# The pressure required for a given mean nearest-neighbour distance of ZrTi9Ge6 (Amm2)

For ZrTi9Ge6 (Amm2), the pressure is sought at which the mean nearest-neighbour distance equals 2.582 Å, within 0.002 Å. Calculations with r2SCAN, carried out in VASP, provide the answer. The available settings are restricted to 0, 3, 6 and 9 GPa, and no intermediate values can be computed.

A first calculation at 0 GPa yields 2.598 Å.

The value obtained so far is too high. Since pressure usually brings the atoms closer together, the next run is made at 3 GPa, which gives 2.582 Å. It agrees with the target of 2.582 Å within the tolerance, which concludes the search.